The question is which pressure brings the lattice parameter a of AlIr (CsCl type) to 2.960 Å, within 0.002 Å. It is answered with revTPSS in VASP. The data set covers 0, 2, 4 and 8 GPa and no other settings.

We start at 0 GPa. This gives 2.990 Å. The last value was too high. It is known that pressure usually shortens the lattice parameters. The next run therefore uses 2 GPa, and the result is 2.982 Å.

A linear estimate from the last two runs gives about 7.5 GPa. We run at the nearest setting, 8 GPa, and get 2.960 Å. This is close enough to 2.960 Å. The search is complete.

The runs are listed here in the order they were made.

\begin{tabular}{lr}
\hline
pressure (GPa) & a (Å) \\
\hline
0 & 2.990 \\
2 & 2.982 \\
8 & 2.960 \\
\hline
\end{tabular}